## Selecting from crystals of space group P4/mmm that contain nitrogen a crystal with a chosen net spin moment per atom

Which of 11 crystals of space group P4/mmm that contain nitrogen reaches a net spin moment per atom of 0.467 μB, within 0.040 μB, is settled by calculation. With PBE in Quantum ESPRESSO 7.5, the candidates are treated one at a time.

We begin from the volume per atom of the candidates, available from earlier calculations and listed below.

```
candidate  volume per atom (Å³)
Fe2Co2N                   10.56
Cu6PdRuN2                 11.66
HfCrN2                    10.66
Fe2Ni2N                   10.71
Cr6PdRuN2                 11.35
Mn2GaCoN                  10.73
NbCrCN                    10.23
GaFe2NiN                  10.93
TaCrN2                    10.00
Ca2Mn2N                   19.16
Co2Cu2N                   10.93
```

Within crystals of space group P4/mmm that contain nitrogen, earlier results show a larger volume per atom mostly paired with a smaller net spin moment per atom, and this is what guides the choice here. First we calculate Cu6PdRuN2, which gives 0.170 μB. This is too low, so the next candidate should have a smaller volume per atom: TaCrN2, with a volume per atom of 10.00 Å³. It gives 0.612 μB. A straight line through the last two points meets the target at a volume per atom of about 10.54 Å³. The nearest candidate left, Fe2Co2N with 10.56 Å³, gives 1.592 μB. With Fe2Co2N the value moved the wrong way. The volume per atom guides the search, but it does not decide everything, and we carry on. Since the value is too high, the next candidate is GaFe2NiN, with a larger volume per atom of 10.93 Å³. Its result is 0.798 μB. Since the value is too high, the next candidate is Cr6PdRuN2, with a larger volume per atom of 11.35 Å³. Its result is 0.466 μB. Its result lies within the tolerance of the target, so this is the crystal sought, found after five runs.